The aim is to find the biaxial strain in the (001) plane at which the elastic constant C33 of BeSO4 (I-4) reaches 99.3 GPa, within 1.0 GPa. This is determined by calculations with PBEsol in Quantum ESPRESSO. Calculations are available only at the following settings: -2.4, -1.2, 0, +1.2 and +2.4 %.

Starting at 0 %, the value obtained is 92.9 GPa.
The result lies below the target. To establish which way the value moves, a further run is made at +2.4 %. It yields 80.6 GPa.
A straight line through the last two runs reaches the target at about -1.2 %. The nearest available setting is -1.2 %, which gives 99.6 GPa.
The result matches the target within the tolerance, and the workflow stops after three runs.